We seek, among 12 films with (11-20) faces, a crystal whose ionisation energy is 5.78 eV, to within 0.06 eV. Candidates are calculated one after another with r2SCAN+D4 in the unnamed code. A separate relaxation with r2SCAN supplied the crystal structures. The band gap of each candidate has been calculated before. The table that follows reports these results.

```
candidate	crystal structure	film	band gap (eV)
GaInBiAs(11-20)	R3m	6.6 Å	0.395
ZnSe(11-20)	wurtzite	8.1 Å	2.687
MgZnSe2(11-20)	P3m1	6.2 Å	3.054
Cd3SeS2(11-20)	P-3m1	7.7 Å	0.615
MgS2(11-20)	R-3m	4.0 Å	2.090
Be4CdSe2S3(11-20)	R3m	3.6 Å	3.626
Al2In2P3N(11-20)	P3m1	3.8 Å	2.384
GaInAs2(11-20)	R3m	10.4 Å	1.103
Zn2BeSe2S(11-20)	P3m1	9.5 Å	2.812
HgZnTe2(11-20)	R3m	4.4 Å	1.918
CaSb2O6(11-20)	P-31m	10.6 Å	2.509
ZnHgTeSe(11-20)	P3m1	4.3 Å	2.413
```

Among films with (11-20) faces, a larger band gap has mostly gone with a higher ionisation energy in earlier results. The search uses this to choose among the candidates. For HgZnTe2(11-20), the first candidate, the calculation yields 5.45 eV. Too low a result points to a crystal with a larger band gap. The choice is Al2In2P3N(11-20), with 2.384 eV. It yields 5.80 eV. With this result the target is met within the tolerance. This crystal is the answer, and the search took two runs.